# Finding the biaxial strain in the (110) plane that gives FeNi6Pt (P4/mmm) the mean nearest-neighbour distance I want

The aim is to locate the biaxial strain in the (110) plane for which the mean nearest-neighbour distance of FeNi6Pt (P4/mmm) comes to 2.470 Å within 0.001 Å, using SevenNet-l3i5 in SevenNet. Keep in mind that the available settings are limited to -1, -0.5, 0, +0.5 and +1 %.

At 0 %, the first result is 2.487 Å.

Because stretching a crystal usually moves its atoms apart, a result that is too high points toward -1 %. Running that setting gives 2.470 Å. That is within the tolerance of the target, so the search stops here.